# How the strain along [001] under uniaxial stress controls the volume per atom of Si3GeO8 (C2/m)

Calculations with rigid-ion Morse in LAMMPS are used to find a strain along [001] under uniaxial stress for Si3GeO8 (C2/m). At that setting, the volume per atom should equal 8.66 Å³ within 0.01 Å³. The choice of setting is limited. A run can be made at -1, 0, +1 and +2 % only.

A first calculation at 0 % yields 8.61 Å³. The current value is too low. We recall that stretching a crystal usually gives it more volume. This points to +1 % as the next setting, and the calculation gives 8.66 Å³. This lies within the tolerance of the target, so the search ends.